## A crystal with a chosen lattice thermal conductivity at 300 K among crystals of space group P3m1

The task in this entry is to find, among 8 crystals of space group P3m1, one whose lattice thermal conductivity at 300 K is 56.85 W/(m K) within 2.00 W/(m K). Each candidate is calculated separately with PET-OMAD-S in UPET.

The table below gives the known mean atomic mass of all candidates.

```
candidate,mean atomic mass (u)
AlIn2As3,80
AlIn2Sb3,104
ScIn3N4,56
AlBP2,25
Si7Ge5,47
AlIn2P3,58
CdZnS2,60
B8PN7,13
```

The choice is guided by a trend seen earlier for crystals of space group P3m1. Where the mean atomic mass is higher, the lattice thermal conductivity at 300 K is mostly lower.

A first calculation, for AlIn2P3, gives a lattice thermal conductivity at 300 K of 28.50 W/(m K). To bring the value up I take Si7Ge5, whose mean atomic mass of 47 u is lower. It yields 38.70 W/(m K). From the last two results, a straight line points to a mean atomic mass of about 27 u. I take AlBP2, whose mean atomic mass of 25 u is the closest remaining, and get 56.45 W/(m K). This is the crystal I was looking for.